Target for this search: an estimated Vickers hardness of 7.68 GPa, within 0.20 GPa, among 10 crystals of space group P3m1. Candidates are calculated in turn with PET-OMat-S in UPET. From earlier calculations, mean nearest-neighbour distance is already known for each candidate:

| candidate | mean nearest-neighbour distance (Å) |
|---|---|
| AlIn2Sb2P | 2.620 |
| AlBAs2 | 2.206 |
| Al3AsP2 | 2.399 |
| Al3Ga2InP6 | 2.400 |
| Al2In4Sb3As3 | 2.665 |
| Al2InAs3 | 2.507 |
| Ga5BP6 | 2.272 |
| Al3AsPN | 2.172 |
| Si5Ge7 | 2.420 |
| AlGa5As6 | 2.489 |

Guiding the choice is a rule from earlier results for crystals of space group P3m1: as mean nearest-neighbour distance rises, estimated Vickers hardness mostly falls. A first calculation on Al3Ga2InP6 yields 6.52 GPa. Since the result is too low, Ga5BP6 is chosen next for its smaller mean nearest-neighbour distance of 2.272 Å, and it gives 7.85 GPa. That matches 7.68 GPa closely enough, so the search stops after two runs.